The task here is to find the biaxial strain in the (001) plane that brings the mean nearest-neighbour distance of ZnCdTeSe (Pm) to 2.6154 Å, with a tolerance of 0.0020 Å. The answer comes from calculations with PBE using VASP 6.6.1. Calculations are available only at the following settings: -2, -1, 0, +1 and +2 %.

The search begins at 0 %, where the result is 2.5967 Å.

The value so far is too low. Since stretching a crystal usually moves its atoms apart, the next setting should lie on the side this indicates, so we try +2 %. It gives 2.6147 Å.

This lies close enough to the target, and we stop here.